For V (bcc), the aim is a Drude plasma energy of 8.90 eV, within 0.03 eV. The question is what pressure gets there, and revPBE calculations in Elk 10.4.9 answer it. Before these calculations, the crystal structures had been relaxed with PBEsol. The calculations can only be run at a fixed set of settings: 0, 4, 8, 12 and 16 GPa.

Starting at 4 GPa, the calculation gives 8.57 eV.

This lies below the target. A second run at 12 GPa is needed to find the direction, and it gives 8.90 eV. That is within the tolerance, so the search ends after two runs.